The question is which of 10 crystals with the cubic perovskite structure has a longitudinal speed of sound of 5.309 km/s. A tolerance of 0.080 km/s is allowed. Each candidate is calculated one at a time with MACE-MPA-0 in MACE.

The following table shows the mean atomic mass for each candidate. These values are known in advance.

```
candidate	mean atomic mass (u)
SrHfS3	72
KTaO3	54
TiSnO3	43
NaNbO3	33
TiInO3	42
AlBiO3	57
CaHfO3	53
ZrSnO3	52
SnPbO3	75
HfSnO3	69
```

For crystals with the cubic perovskite structure, mean atomic masses and longitudinal speeds of sound mostly move in opposite directions in earlier results. So a higher mean atomic mass points to a lower longitudinal speed of sound. The choice follows this rule.

ZrSnO3 is calculated first. Its longitudinal speed of sound is 6.364 km/s. The result lies above the target. So we move to a higher mean atomic mass. HfSnO3, with 69 u, gives 5.681 km/s. Too high. The next candidate needs a higher mean atomic mass. We take SnPbO3, at 75 u. The result is 5.307 km/s. The result meets 5.309 km/s. So this crystal is the answer.